Calculations with PBE+D3(BJ) in SIESTA, one candidate at a time, are used to find which of 14 crystals of space group P-3m1 has a minimum direct gap of 4.513 eV, within 0.100 eV. Earlier calculations give the volume per atom of each candidate, listed in the table below.

\begin{tabular}{lr}
\hline
candidate & volume per atom (Å³) \\
\hline
La2O3 & 16.4 \\
Lu2SO2 & 15.4 \\
CaCd2Sb2 & 28.1 \\
CaMg2Bi2 & 29.5 \\
AlInCu2O4 & 12.0 \\
MgH2O2 & 7.8 \\
Mg2ZnO3 & 9.6 \\
Ga2TeSe & 27.8 \\
CaCd2As2 & 23.7 \\
La2SO2 & 19.6 \\
CuAg2Br3 & 22.0 \\
Li2CuBr3 & 19.5 \\
Na2CuBr3 & 23.1 \\
CaCd2P2 & 21.8 \\
\hline
\end{tabular}

We can be guided by a trend seen before in crystals of space group P-3m1: those with a larger volume per atom mostly have a smaller minimum direct gap. The first candidate is CaCd2As2, and its minimum direct gap comes out as 0.409 eV. Too low. We therefore choose MgH2O2, whose volume per atom is smaller (7.8 Å³), and find 4.537 eV. We have found the crystal we were looking for, which ends the search.